The strain along [001] under uniaxial stress is varied until the uniaxial stress of ZnSe (zinc blende) comes to -0.814 GPa, within 0.200 GPa. The runs use r2SCAN in the unnamed plane-wave code. Only -3, -1.5, +1.5 and +3 % are possible as settings for the runs.

The first setting is +3 %, and it gives 1.636 GPa.

The current result is too high, and more stretching needs more tensile stress. The search therefore continues with -1.5 %, which gives -0.740 GPa. This is within the tolerance, and the search ends after two runs.